# The mean nearest-neighbour distance across crystals that contain sodium: a search for a set value

Among 13 crystals that contain sodium, one with a mean nearest-neighbour distance of 2.65 Å to within 0.02 Å is sought. Candidates are calculated one after another, using PBE+D3(BJ) in GPAW 26.7.0.

The following table lists the mean atomic mass, already known, for each candidate.

```
candidate      structure  mean atomic mass (u)
NaZn3         Cu3Au type                    55
NaF            rock salt                    21
NaLi2F3             Immm                    16
Na2ClF            P4/mmm                    25
NaS2               I-42d                    29
NaAgSe            P4/nmm                    70
Na2O        antifluorite                    21
Na2ZnSiSe4         P-3m1                    57
NaGaSeS             P3m1                    51
NaSbTeSe          Pmn2_1                    88
NaS             P6_3/mmc                    28
Na2S        antifluorite                    26
NaBiAsBr             R3m                    97
```

For crystals that contain sodium, earlier results indicate that the mean nearest-neighbour distance is mostly larger where the mean atomic mass is higher. This trend is used to select the next candidate.

1. Starting with Na2O, the calculated mean nearest-neighbour distance is 2.38 Å.
2. This is below the target, so a crystal with a higher mean atomic mass is taken next: NaGaSeS, with a mean atomic mass of 51 u. It gives 2.54 Å.
3. Joining the two latest results by a straight line gives a mean atomic mass of roughly 72 u for the target. Among those left, NaAgSe, with 70 u, lies nearest. Its result is 2.82 Å.
4. A linear estimate from the last two results puts the target near a mean atomic mass of 58 u. The nearest remaining candidate is Na2ZnSiSe4 (57 u), which yields 2.58 Å.

With a target of 2.65 Å, the search yields no match after four runs. The results and the guiding rule indicate a mean atomic mass between 57 u and 70 u for the wanted crystal, but the untried candidates all lie outside this interval. The result nearest to it was that of Na2ZnSiSe4, 2.58 Å.